Searching crystals that contain aluminium for a wanted Debye temperature

I am searching 10 crystals that contain aluminium for a Debye temperature of 207.63 K, within 10.00 K, calculating one candidate at a time with LDA in CP2K 2026.2.

Here is the volume per atom of each candidate, as known from earlier work:

| candidate | structure | volume per atom (Å³) |
|---|---|---|
| ScAlIn2O6 | P-6m2 | 11.6 |
| Sc3AlN4 | P-43m | 12.9 |
| AlGa2As2P | P3m1 | 21.4 |
| La3Al | Cu3Au type | 29.3 |
| AlGaAg2S4 | I-4 | 20.3 |
| LaAlGa | P-6m2 | 23.2 |
| Al2Ga2SbP3 | Pm | 21.7 |
| AlBAs2 | R3m | 17.7 |
| AlGaIn2As2P2 | Fmm2 | 23.5 |
| AlInAsP | P3m1 | 23.6 |

Among crystals that contain aluminium, a larger volume per atom has mostly gone with a lower Debye temperature in earlier results, so I let that guide the choice. Starting with AlBAs2, I get a Debye temperature of 482.85 K. The result is above the target, so I picked La3Al, with a larger volume per atom of 29.3 Å³. Result: 202.96 K. That matches 207.63 K within tolerance, so I have my crystal.